Sought is the biaxial strain in the (0001) plane at which Li2NbBiO6 (R-3) has a band gap of 1.393 eV (within 0.010 eV). Calculations with r2SCAN in VASP 6.6.1 are used for this. Prior to these calculations, the structures were relaxed with PBE. No settings other than 0, +1.5, +3 and +4.5 % are accessible for the runs.

The first run is made at 0 %, and 1.452 eV is obtained.

Too high a value was returned by the first run, made at an extreme setting. This left settings on a single side, of which +3 % was taken next. It gave 1.302 eV.

The last two runs are joined by a straight line, which meets the target at about +1.2 %. The nearest setting, +1.5 %, gives 1.389 eV.

The target of 1.393 eV is reached within the tolerance. No further settings were tried.

The runs are summarised below in the order in which they were made.

| strain (%) | band gap (eV) |
|---|---|
| 0 | 1.452 |
| 3 | 1.302 |
| 1.5 | 1.389 |